### Determination of the biaxial strain in the (010) plane at which CdHg3O4 (Pm) attains a specified density

For CdHg3O4 (Pm), the biaxial strain in the (010) plane is to be found at which the density equals 10.318 g/cm³ within 0.020 g/cm³. Runs are made with optB86b-vdW in VASP. The available settings are restricted to -2, -1, 0, +1 and +2 %.

Starting at -1 %, the calculation yields 10.413 g/cm³. The current value being too high, the next setting is taken on the side indicated by the fact that stretching a crystal usually lowers its density. At 0 %, 10.329 g/cm³ is found. The target of 10.318 g/cm³ is thus reached within the tolerance, and the search ends here.